### Target lattice thermal conductivity at 300 K of CaS (rock salt) reached through the biaxial strain in the (111) plane

The biaxial strain in the (111) plane at which the lattice thermal conductivity at 300 K of CaS (rock salt) reaches 31.67 W/(m K), within 0.50 W/(m K), is sought by calculations with PBEsol in Quantum ESPRESSO 7.5. Calculations are available for -1.6, -0.8, 0, +0.8 and +1.6 % only.

The first calculation, at 0 %, results in 27.52 W/(m K). This is too low, and the direction of the required change is not known from one run, so a second run is made at -1.6 %. It gives 31.79 W/(m K). The target of 31.67 W/(m K) is met within the tolerance, and the search is stopped.